Matching a wanted volume per atom within a set of crystals of space group P4/mmm

Which of 14 crystals of space group P4/mmm has a volume per atom of 25.10 Å³, within 0.90 Å³? The volume per atom is calculated for one candidate at a time, with PBE in VASP 6.6.1. For each candidate, the known mean atomic mass is shown in the table.

| candidate | mean atomic mass (u) |
|---|---|
| ScAl3N4 | 22.74 |
| Al3Si2F | 26.02 |
| CdS | 72.23 |
| TiTe2 | 101.02 |
| Ga4N | 58.58 |
| Si4C | 24.87 |
| Dy3Be2Se | 97.42 |
| Zn4W | 89.07 |
| Zn2Pb3 | 150.47 |
| Cr3N | 42.50 |
| GaSe4 | 77.12 |
| Zr2H3 | 37.09 |
| LaBe2 | 52.31 |
| Al4B3P | 21.42 |

Earlier results for crystals of space group P4/mmm show a trend. Those with a higher mean atomic mass mostly have a larger volume per atom. We use this to guide the choice.

Ga4N is the first candidate. It gives 16.94 Å³. Since the value is too low, we move to a higher mean atomic mass. The candidate is Zn4W (89.07 u), which gives 26.58 Å³. By a linear estimate, the target needs a mean atomic mass of about 84.39 u. Among the remaining crystals, GaSe4 is closest at 77.12 u. Its result is 24.65 Å³. The value fits the target within the tolerance. The search ends after three runs.